**Screening films with (10-10) faces by surface energy**

The question is which of these 9 films with (10-10) faces has a surface energy of 0.936 J/m², within 0.050 J/m². The surface energy is calculated with LDA in VASP, one candidate at a time.

For each candidate, the mean nearest-neighbour distance from earlier calculations is as follows.

| candidate | crystal structure | film | mean nearest-neighbour distance (Å) |
|---|---|---|---|
| GaAs(10-10) | wurtzite | 3.4 Å | 2.38 |
| CuSn(10-10) | NiAs type | 14.1 Å | 2.54 |
| AgAuSn2(10-10) | P-3m1 | 7.4 Å | 2.73 |
| Ba2TiNbS6(10-10) | P-3m1 | 5.8 Å | 2.55 |
| InSb(10-10) | wurtzite | 7.9 Å | 2.76 |
| CuPtSn2(10-10) | P-3m1 | 10.6 Å | 2.61 |
| ScAlN2(10-10) | R-3m | 3.5 Å | 1.94 |
| MgAg(10-10) | R-3m | 5.2 Å | 2.65 |
| CoSn(10-10) | P6/mmm | 10.5 Å | 2.52 |

Among films with (10-10) faces, a larger mean nearest-neighbour distance has mostly gone with a lower surface energy in earlier results, so the next candidate is chosen accordingly. Starting with AgAuSn2(10-10), the calculated surface energy is 0.847 J/m². The result is below the target, so I moved to a crystal with a smaller mean nearest-neighbour distance, namely MgAg(10-10) at 2.65 Å. It gives 0.934 J/m². That result is within the tolerance of the target, so this is the crystal the search was after.